## Determination of the biaxial strain in the (001) plane that yields a prescribed minimum direct gap in Ti3SiO8 (C2/m)

At which biaxial strain in the (001) plane does the minimum direct gap of Ti3SiO8 (C2/m) come to 1.23 eV, within 0.02 eV? This is determined below with PBEsol in GPAW. The settings considered here are restricted to -2, -1, 0, +1 and +2 %.

At +1 %, a value of 1.27 eV is obtained. The result exceeds the target. A second run, at +2 %, is needed to establish the direction, and it gives 1.23 eV. The result is therefore sufficiently close to the target of 1.23 eV, and no further runs were needed.